This part searches for a value of the pressure that brings the lattice parameter a of LiLaTi2O6 (I-42m) to 5.4054 Å. Results within 0.0030 Å count as a match. The method is PBE, and the program is VASP 6.6.1. Results can be computed for 0, 1.5, 3 and 4.5 GPa, but not for any other setting.

I started at 3 GPa. This gives 5.3887 Å. So far the result is too low. Since pressure usually shortens the lattice parameters, the next setting should be 1.5 GPa. The run with 1.5 GPa gives 5.4074 Å.

This value is close enough to 5.4054 Å. No further runs are needed. Between the runs, an interpolation puts exactly 5.4054 Å at about 1.66 GPa.